### Lattice parameter c of TiO2 (P4_2/mnm) as a function of share of Ti replaced by Hf

The question is which share of Ti replaced by Hf brings the lattice parameter c of TiO2 (P4_2/mnm) to 3.1463 Å, within 0.0100 Å. It is answered by PBEsol calculations carried out with the unnamed code. Runs are available at 0, 25, 50, 75 and 100 % and at no intermediate or further settings.

The first calculation is done at 0 % and gives 2.9390 Å.

The first run used a setting at one end of the available range, and the result was too low. Only settings on one side are therefore left, and 25 % was run next. It gave 3.0117 Å.

The straight line through the two most recent results crosses the target at about 71 %. At 75 %, the nearest setting available, the result is 3.1454 Å.

Since this is close enough to 3.1463 Å, the search is complete.